## Finding the pressure that gives ZnO (wurtzite) a target lattice parameter a

Using PBE in VASP, I searched for the pressure that gives ZnO (wurtzite) a lattice parameter a of 3.255 Å, within 0.004 Å. Only the settings 0, 4, 8 and 12 GPa can be calculated here.

At 0 GPa, the first result is 3.287 Å. So far the result is too high, and pressure usually shortens the lattice parameters. I therefore tried 8 GPa next and got 3.228 Å. A straight line through the last two runs reaches the target at about 4.3 GPa. The nearest available setting is 4 GPa, which gives 3.256 Å. This is within the tolerance, so I stopped after three runs.

All runs mentioned so far are summarized below, in the order they were done.

| pressure (GPa) | a (Å) |
|---|---|
| 0 | 3.287 |
| 8 | 3.228 |
| 4 | 3.256 |